The task is to find the pressure at which Mg5ZnO6 (P31m) has a volume per atom of 11.231 Å³, to within 0.300 Å³. The calculations use rigid-ion Morse in LAMMPS 22 Jul 2025. The data set covers the settings 0, 10, 15 and 20 GPa and no others.

At 0 GPa, the starting point, the result is 11.992 Å³. The value so far is too high. Since pressure lowers the volume per atom, the next setting to try is 15 GPa, which gives 10.272 Å³. The last two results, joined by a straight line, reach the target at about 6.6 GPa. Taking the nearest available setting, 10 GPa, gives 10.534 Å³. The target of 11.231 Å³ lies between the results for 0 GPa and 10 GPa, which are neighbouring settings, but neither result is within the tolerance. The closer of the two is 10 GPa, at 10.534 Å³. A straight line between the two results reaches the target at about 5.2 GPa.